**Solution: choosing the biaxial strain in the (100) plane that gives PbTiO3 (P4mm) its wanted band gap**

For PbTiO3 (P4mm), find the biaxial strain in the (100) plane at which the band gap comes to 1.615 eV within 0.004 eV. Each run is a calculation with PBEsol in VASP 6.6.1. The setting must be one of -1.5, -0.75, 0, +0.75 and +1.5 %, as no other runs are possible.

At 0 %, the first run gives 1.649 eV. Too high so far. A second run at −0.75 %, needed to see the direction, gives 1.613 eV. This is within the tolerance, so the search ends here.